Density as a selection criterion for crystals of space group R-3m

Calculations with PBE+D3(BJ) in VASP are carried out on 17 crystals of space group R-3m, one at a time, to find one with a density of 3.954 g/cm³, within 0.300 g/cm³.

Each candidate is listed below together with its mean atomic mass, which is already known.

```json
[
  {"candidate": "MoTe2", "mean atomic mass (u)": 117},
  {"candidate": "PtC2", "mean atomic mass (u)": 73},
  {"candidate": "InSb", "mean atomic mass (u)": 118},
  {"candidate": "YZr2", "mean atomic mass (u)": 90},
  {"candidate": "B", "mean atomic mass (u)": 11},
  {"candidate": "S", "mean atomic mass (u)": 32},
  {"candidate": "Sn2SeO", "mean atomic mass (u)": 83},
  {"candidate": "BaH4", "mean atomic mass (u)": 28},
  {"candidate": "PtS2", "mean atomic mass (u)": 86},
  {"candidate": "K", "mean atomic mass (u)": 39},
  {"candidate": "HfCl2", "mean atomic mass (u)": 83},
  {"candidate": "Bi2Te3", "mean atomic mass (u)": 160},
  {"candidate": "ZnGe2P6", "mean atomic mass (u)": 44},
  {"candidate": "MnCl2", "mean atomic mass (u)": 42},
  {"candidate": "CoO", "mean atomic mass (u)": 37},
  {"candidate": "CaIrN2", "mean atomic mass (u)": 65},
  {"candidate": "Ag2ClF", "mean atomic mass (u)": 68}
]
```

Previous calculations on crystals of space group R-3m show a tendency for the density to be higher when the mean atomic mass is higher. This tendency informs the choice of the next candidate. The first calculation is carried out for MoTe2 and yields a density of 8.274 g/cm³. Being above the target, this result points to a crystal with a lower mean atomic mass. CaIrN2, whose mean atomic mass is 65 u, gives 9.446 g/cm³. Contrary to expectation, the result for CaIrN2 is further from the target. The mean atomic mass alone does not account for the behaviour, and the search continues. As the result is too high, a candidate with a lower mean atomic mass is taken next. For BaH4 (28 u), the calculation gives 3.741 g/cm³. This crystal meets the criterion, and no further candidates need to be examined.